We want to find the biaxial strain in the (0001) plane at which Zn6SeS5 (P3m1) has a band gap of 1.580 eV, within 0.005 eV. The runs are done with PBE, using VASP 6.6.1. The structures used here were not relaxed with the same method. They had been relaxed earlier with PBEsol. The calculations are limited to a fixed set of settings, namely -3, -2, -1 and 0 %, and no values in between are available.

A first run at 0 % yields 1.687 eV.

With the first run at one end of the range and its value too high, there is only one direction left to search. -1 % comes next and yields 1.672 eV.

Since the change went the right way but not far enough, the next run is at -2 %. It gives 1.638 eV.

The straight line through the two most recent results crosses the target close to -3.7 %. So we run at -3 %, the nearest setting, and get 1.580 eV.

That meets the tolerance, and we can stop after four runs.